Using GPAW 26.7.0 with HSE06@PBE, we search for the number of layers at which the band gap of GaInSe2 (P6_3mc) equals 2.31 eV, allowing 0.06 eV. We used structures previously relaxed at the PBE+D3(BJ) level. Runs can be performed at 1, 2, 3 and 4 layers, but not at any intermediate setting.

A first run at 3 layers gives 1.36 eV. That is below the target. A second run, at 2 layers, gives 1.68 eV and shows the direction. Not far enough yet. Continuing to 1 layer gives 2.33 eV. That result meets the target of 2.31 eV within the tolerance, and we stop after three runs.